We are looking for a crystal with a maximum zone-centre phonon frequency without LO shift of 167.37 cm⁻¹, within 20.00 cm⁻¹, among 8 crystals that contain chlorine. The maximum zone-centre phonon frequency without LO shift of each candidate is calculated with PBEsol in Quantum ESPRESSO, one by one. Previous calculations provide a starting point: the volume per atom of each candidate, shown here.

| candidate | structure | volume per atom (Å³) |
|---|---|---|
| Ba2CuClO2 | R-3m | 24.473 |
| K2TiCl6 | Fm-3m | 25.396 |
| Sr3AsCl3 | Pm-3m | 31.118 |
| Ba2IClF2 | P4mm | 26.365 |
| Na2ScH4ClO4 | P4/nmm | 12.917 |
| Cs2PdCl6 | Fm-3m | 29.154 |
| Cs3Sb2Cl9 | P321 | 32.592 |
| Na2TiCl6 | Fm-3m | 23.837 |

Earlier results for crystals that contain chlorine offer a useful guide: those with a larger volume per atom mostly have a lower maximum zone-centre phonon frequency without LO shift. Our first calculation, for Cs2PdCl6, gives 337.87 cm⁻¹. The value lies above the target. A crystal with a larger volume per atom should help, so Sr3AsCl3 (31.118 Å³) is next, giving 178.86 cm⁻¹. So this is the crystal we set out to find, and it took two runs to get there.